The thickness of a film with (100) faces at which Fe3C (Pnma) reaches the wanted work function

The question was at which thickness of a film with (100) faces the work function of Fe3C (Pnma) reaches 4.118 eV, to within 0.002 eV. I've tried to answer it with PBE calculations in VASP 6.6.1. Bear in mind that the only settings available for runs are 5, 7.5, 10 and 12.5 Å.

The first run, at 12.5 Å, gave 4.128 eV.

The first run used a setting at one end of the range, and its result was too high. That leaves only the settings on one side, so I tried 7.5 Å next, which gave 4.118 eV.

That falls within the tolerance, so no further runs were needed.